## Sheets that contain zirconium: selection of a crystal with a given band gap

A crystal with a band gap of 1.814 eV, within a tolerance of 0.040 eV, is sought among 10 sheets that contain zirconium. Calculations are performed one crystal at a time, with vdW-DF-C09 in SIESTA. Values of mean nearest-neighbour distance from earlier calculations are given for all candidates in the following table.

| candidate | form | mean nearest-neighbour distance (Å) |
|---|---|---|
| ZrSeS | 2 layers | 2.601 |
| ZrNCl | single layer | 2.332 |
| ZrHf2S6 | 2 layers | 2.537 |
| ZrSnSe3S | single layer | 2.623 |
| ZrTeSe | 3 layers | 2.755 |
| ZrWSe4 | single layer | 2.600 |
| Zr3SnS8 | single layer | 2.567 |
| SrZrTe6 | single layer | 3.095 |
| ZrHf2Se3S3 | 2 layers | 2.578 |
| ZrHf2Se6 | 2 layers | 2.669 |

For sheets that contain zirconium, earlier results indicate that the band gap is mostly smaller where the mean nearest-neighbour distance is larger. The candidates are chosen on this basis. ZrSnSe3S was calculated first and yielded 0.000 eV. To bring the value up, the next pick had a smaller mean nearest-neighbour distance. It was ZrNCl, whose mean nearest-neighbour distance was 2.332 Å, and the result was 1.828 eV. The target of 1.814 eV is thereby met within the tolerance, and this crystal is identified as the one sought.